## Screening crystals that contain indium by Debye temperature

I look for a Debye temperature of 324.79 K, within 10.00 K, among 14 crystals that contain indium. The calculations are done with PBEsol in VASP, one crystal at a time. The table below lists the mean nearest-neighbour distance of every candidate, taken from earlier calculations.

| candidate | mean nearest-neighbour distance (Å) |
|---|---|
| InCo (CsCl type) | 2.664 |
| Y3InN4 (R-3m) | 2.394 |
| SrIn2 (P6/mmm) | 3.105 |
| Sc2InBN4 (P2/m) | 1.758 |
| KInSn (half-Heusler) | 3.162 |
| YScInN3 (Pmmm) | 2.296 |
| InBP2 (R3m) | 2.118 |
| ScInN2 (R3m) | 2.105 |
| Cr3InN (Pm-3m) | 2.096 |
| YScIn2N4 (R-3m) | 2.314 |
| In2Ni3Ag (P6/mmm) | 2.584 |
| GaInAg2O4 (P2/m) | 2.041 |
| Al3InSb2As2 (Pmm2) | 2.559 |
| InP (zinc blende) | 2.546 |

Earlier results for crystals that contain indium show that those with a larger mean nearest-neighbour distance mostly have a lower Debye temperature. I use this to guide my choice.

Starting with SrIn2, I get 212.01 K. The value falls short, so I look for a smaller mean nearest-neighbour distance and pick InCo, at 2.664 Å. Its result is 322.75 K. That meets the target 324.79 K within the tolerance, so the search ends with this crystal.